**The electron affinity of films with (001) faces: a targeted search**

Among 10 films with (001) faces, we seek one whose electron affinity equals 4.72 eV within 0.20 eV. The electron affinity is computed with r2SCAN in VASP, for a single candidate per run. Structural relaxation was done beforehand, with PBE. We begin from values obtained in earlier calculations. The band gap of each candidate is shown below.

| candidate | crystal structure | film | band gap (eV) |
|---|---|---|---|
| La4Y2O9(001) | C2/m | 8.8 Å | 3.98 |
| Ge(001) | P4_32_12 | 7.2 Å, H-capped | 1.72 |
| MgO(001) | rock salt | 4.2 Å | 3.93 |
| RuP4(001) | P-1 | 11.7 Å | 0.43 |
| MgGeO3(001) | C2/c | 10.3 Å | 2.60 |
| KF(001) | – | 14 Å, K at the surface | 6.00 |
| Si5Se2O8(001) | – | 9 Å, Se at the surface | 2.83 |
| Ge3SeO5(001) | – | 11 Å, Se at the surface | 1.62 |
| Ge5S2O8(001) | – | 9 Å, S at the surface | 1.89 |
| SiO2(001) | P4_12_12 | 8.9 Å | 4.15 |

The choice is guided by earlier results for films with (001) faces. In those, crystals with a larger band gap mostly show a smaller electron affinity.

We begin with SiO2(001). Result: 4.30 eV.

The value falls short of the target. A candidate with a smaller band gap is MgO(001) (3.93 eV), and its result is 1.60 eV.

Contrary to the rule of thumb, MgO(001) took us further from the target. The band gap evidently does not decide everything, and the search goes on. Since we are below the target, we move to a smaller band gap. RuP4(001), at 0.43 eV, gives 4.70 eV.

The search is complete: this is the crystal we were after, found after three runs.